### Finding the biaxial strain in the (11-20) plane that gives MgCO3 (R-3c) a target volume per atom

This section finds the biaxial strain in the (11-20) plane that gives MgCO3 (R-3c) a volume per atom of 9.64 Å³. The tolerance is 0.03 Å³. PBE calculations in VASP 6.6.1 are used. The choice of setting is limited to -1.5, 0, +1.5 and +3 %.

A first calculation at +3 % yields 10.05 Å³. The last result is too high, and stretching a crystal usually gives it more volume. The next setting is +1.5 %. It yields 9.83 Å³.

A linear estimate from the last two runs puts the target near +0.2 %. We run at 0 %, the closest setting, and get 9.62 Å³. The target is met within the tolerance, and the search is complete.